At which share of Ag replaced by K does the band gap of AgCl (rock salt) reach 1.42 eV, within 0.08 eV? To answer this, calculations with r2SCAN in VASP 6.6.1 are run at several settings. The structures used here were not relaxed with the same method but had been relaxed beforehand with PBEsol. Runs can be made at 0, 25, 50, 75 and 100 %, but not at values in between or beyond these.

At 50 %, the initial run gives a value of 1.94 eV. The result is too high, but a single run leaves the direction open. A second calculation at 0 % gives 1.43 eV. This meets the target of 1.42 eV within the tolerance, and so the search is finished.